How the ionisation energy of MgO (rock salt) depends on thickness of a film with (001) faces: status of the search

My target is an ionisation energy of 5.122 eV for MgO (rock salt), with a tolerance of 0.003 eV. I vary the thickness of a film with (001) faces and calculate each setting with PW91 in SIESTA. I can only run calculations at the following settings: 4.2, 6.3, 8.4 and 10.5 Å.

My first calculation was at 4.2 Å. The result is 5.194 eV.

Since the first value, taken at one end of the available settings, was too high, the remaining candidates all lie on a single side. Next comes 8.4 Å, and it gives 5.122 eV. This result lies within the tolerance, and I ended the search at this point.